The volume per atom of crystals of space group C2/m that contain sulfur: a screening

Which of 10 crystals of space group C2/m that contain sulfur has a volume per atom of 24.71 Å³, within 0.50 Å³? We calculate the volume per atom with PBEsol in GPAW 26.7.0, one candidate at a time. The following table shows the mean atomic mass, known in advance for every candidate.

```
candidate,mean atomic mass (u)
KCu3S2,49.0
Sb4Te3Se2S,106.0
TiMo2S4,52.6
BiTeS,122.9
Sn2Pb3S5,101.9
ZnPb4Te3S2,134.1
Ge2SeS,64.1
Pb7Se5S2,136.4
Sn6Te2Se3S,103.0
NaIn2AgS4,61.1
```

Among crystals of space group C2/m that contain sulfur, a higher mean atomic mass mostly goes with a larger volume per atom, as earlier results show. The search uses this to choose its candidates.

We begin with Sn6Te2Se3S and obtain 27.30 Å³. Since the value is too high, we choose Sn2Pb3S5, with a lower mean atomic mass of 101.9 u. The calculation gives 24.80 Å³. So the search ends here, with the crystal it looks for.